We looked for the biaxial strain in its plane that brings the mean nearest-neighbour distance of CrGeTe3 (single layer) to 2.634 Å, with a tolerance of 0.002 Å, using MACE-MPA-0 in MACE. Only the settings -2.4, -1.2, 0, +1.2 and +2.4 % were possible for the runs.

We started at 0 % and got 2.616 Å.

Since stretching a crystal usually moves its atoms apart and our value was too low, it made sense to try +1.2 % next. That run gave 2.625 Å.

A linear estimate based on the last two runs gives about +2.4 %. We ran +2.4 %, as close to that as possible, and obtained 2.635 Å.

This is close enough to 2.634 Å, and we are done after three runs.